## Search over pressure for a target density of GaN (wurtzite)

The question addressed is at which pressure the density of GaN (wurtzite) reaches 6.19 g/cm³, within 0.02 g/cm³. This is answered by Stillinger-Weber calculations in LAMMPS. Only the settings 0, 3, 6 and 9 GPa are available for the runs.

A first run was made at 9 GPa, giving 6.31 g/cm³. With the value so far being too high, the search is moved towards 3 GPa, because pressure raises the density. This run gives 6.14 g/cm³. The linear estimate based on the last two runs is about 4.8 GPa. Since 6 GPa is the nearest available setting, it was chosen, giving 6.23 g/cm³. The target of 6.19 g/cm³ lies between the results for 3 GPa and 6 GPa, which are neighbouring settings, but neither result is within the tolerance. The closest result, 6.23 g/cm³, is obtained with 6 GPa. A straight line between the two results reaches the target at about 4.7 GPa.